# LiBC (P6_3/mmc): mean nearest-neighbour distance against pressure

For LiBC (P6_3/mmc), the mean nearest-neighbour distance depends on the pressure. This search finds the pressure that gives a mean nearest-neighbour distance of 1.824 Å, within 0.002 Å. The calculations are done with PET-MAD-S 1.6 in UPET. Runs are possible only at the following settings: 0, 3, 6 and 12 GPa.

Run one uses 0 GPa. It yields 1.838 Å. The current value is too high. It is known that pressure usually brings the atoms closer together. The search therefore moves to 6 GPa, which gives 1.812 Å.

The linear estimate through the two latest points is 3.2 GPa. Rounded to an available setting, this is 3 GPa. The calculation there gives 1.824 Å. The result is close enough to the target. The search finishes after three runs.